The target is a density of 4.39 g/cm³ for Al3InN4 (Pm), with a tolerance of 0.01 g/cm³. The setting varied is biaxial strain in the (001) plane, and each point is calculated with r2SCAN in VASP. The accessible settings are limited to 0, +1, +2 and +3 %.

At 0 %, the first calculation yields 4.51 g/cm³. The current value is too high. It is known that stretching a crystal usually lowers its density. Accordingly, +1 % comes next and yields 4.45 g/cm³.

The last two runs, joined by a straight line, point to about +2.0 %. At +2 %, the nearest setting available, the result is 4.39 g/cm³. This is within the tolerance, so the search ends after three runs.